The task: find the biaxial strain in the (0001) plane at which Al3Ga2BN6 (P31m) has a band gap of 3.18 eV, to within 0.03 eV. Each run is a PBEsol calculation in Quantum ESPRESSO. The choice is limited to -2, -1, 0, +1 and +2 %, the only settings at which runs can be made.

The first run, at 0 %, gives 3.37 eV. The value is too high. With only one run we cannot yet tell which direction lowers it, so a second run follows at +2 %: 2.97 eV.

A straight line through the last two runs reaches the target at about +0.9 %. The nearest available setting is +1 %, which gives 3.18 eV. That is close enough to the target of 3.18 eV, and we are done after three runs.